The search ran over 13 crystals that contain mercury, looking for a band gap of 1.9 eV within 0.1 eV. Candidates were calculated one after another with GLLB-SC in GPAW. The structures we used had already been relaxed with PBEsol, a different method from the one used here. We already had the mean atomic mass for each candidate, as the table below shows.

```
candidate	structure	mean atomic mass (u)
CdHg2Te3	C2	149.4
CdHgS2	P-4m2	94.3
MgCd2HgSe4	Cm	95.7
ZnCdHgS3	P3m1	79.1
K4HgP2	R-3m	59.8
MgHgS2	R3m	72.3
MgHg2SeS2	I-4m2	94.8
BeHgS2	P-4m2	68.4
HgPb3F8	Pm-3m	81.2
Mg3HgSeS3	P3m1	56.1
MgHgTeSe	R3m	107.9
MgHgS2	P3m1	72.3
Cd2HgSeS2	P3m1	94.8
```

Earlier results for crystals that contain mercury showed that those with a higher mean atomic mass mostly had a smaller band gap. We used that to guide the choice.

1. We picked MgHgTeSe to start with, and it came out at 1.0 eV.
2. The value was too low. Next came CdHgS2, a crystal with a lower mean atomic mass (94.3 u), and it gave 1.1 eV.
3. It was too low, so we went for a crystal with a lower mean atomic mass. That was ZnCdHgS3, at 79.1 u, and it came out at 1.5 eV.
4. A straight line through the last two results put the target at a mean atomic mass of about 63.9 u. Of the crystals left, K4HgP2 came nearest, with 59.8 u, and it gave 3.1 eV.
5. That was too high, so the next crystal had a higher mean atomic mass. It was MgHgS2 (R3m), with 72.3 u, and it gave 1.8 eV.

This was the crystal we wanted, so we stopped there.